The question is this. At which share of Sn replaced by Zr does the lattice parameter c of SnO2 (C2/m) reach 7.1244 Å, within 0.0050 Å? We answer it with calculations using optPBE-vdW in VASP. Only a fixed set of settings can be run: 0, 25, 50, 75 and 100 %.

We start at 50 %. The result is 7.0657 Å. The result is too low, but one point alone does not show the direction. A second run at 0 % gives 6.9137 Å. A linear estimate from the last two runs puts the target at about 69 %. The closest setting we can use is 75 %, and it gives 7.1075 Å. The last step went the right way but not far enough. The next run goes further, to 100 %, and gives 7.1210 Å. That is close enough to 7.1244 Å, and we can stop here.